**Finding the share of S replaced by O that gives BeS (zinc blende) a chosen refractive index**

Calculations with PBEsol in the unnamed code are used to find the share of S replaced by O at which BeS (zinc blende) has a refractive index of 2.12. A deviation of up to 0.06 is accepted. The search is limited to the settings 0, 25, 75 and 100 %, since runs are possible there and nowhere else.

The first setting is 100 %, and it gives 1.77. The first run used a setting at one end of the range, and its result was too low. Only settings on one side of it remain. The next run uses 75 % and gives 1.98.

The change was in the right direction but too small. Continuing to 25 % gives 2.29. No available setting meets the target. The neighbouring settings 25 % and 75 % give results on either side of 2.12, but both miss the tolerance. Closest is 75 %, at 1.98. Linear interpolation puts the target at about 52 %.